The goal is the thickness of a film with (11-20) faces at which NaBiS2 (R-3m) has an electron affinity of 3.04 eV, to within 0.03 eV. Each run uses revPBE+D3(BJ) in VASP. All crystal structures had been relaxed with r2SCAN before these calculations. The choice of setting is limited to 4.1, 8.1, 12.2 and 16.3 Å.

A first calculation at 4.1 Å gives 2.41 eV. The value from the first run is too low. That run used an extreme setting, so every remaining setting lies on one side. We try 12.2 Å next and get 2.90 eV. That is closer, yet still short of the target. So we continue to 16.3 Å and get 3.03 eV. This meets the target, 3.04 eV, within the tolerance. The search took three runs.